Here, 14 crystals of space group R3m are candidates for a maximum zone-centre phonon frequency without LO shift of 863.2 cm⁻¹, with a tolerance of 20.0 cm⁻¹. Their maximum zone-centre phonon frequencies without LO shift are calculated singly with PBE, run in VASP, until one fits.

The following table gives the bulk modulus for every candidate, taken from earlier calculations.

| candidate | bulk modulus (GPa) |
|---|---|
| SnPbSeS | 38 |
| Al2TeC | 60 |
| Zn3Cd2SeS4 | 59 |
| NaAsSeS | 45 |
| Al2CuAg | 96 |
| ZnCdSeS | 55 |
| AlInAs2 | 57 |
| AgSbS2 | 56 |
| Si6SnC | 92 |
| HgCdTe2 | 35 |
| Y2Pt2BiSb | 93 |
| Al4GaAs4P | 69 |
| SiSnC2 | 158 |
| LaScSb2O6 | 64 |

For crystals of space group R3m, earlier work suggests a general tendency: where the bulk modulus is higher, the maximum zone-centre phonon frequency without LO shift is mostly higher as well. The search makes use of this. The first calculation, for LaScSb2O6, yields 694.7 cm⁻¹. Too low, then. Moving to a higher bulk modulus leads to Si6SnC (92 GPa), for which the calculation returns 544.2 cm⁻¹. Despite its bulk modulus, Si6SnC leaves the value further from the target than before. The guide is imperfect, and the search goes on from here. With the value below the target, SiSnC2 is chosen for its higher bulk modulus of 158 GPa. Its result is 863.4 cm⁻¹. This crystal is therefore the one sought, and the search ends here.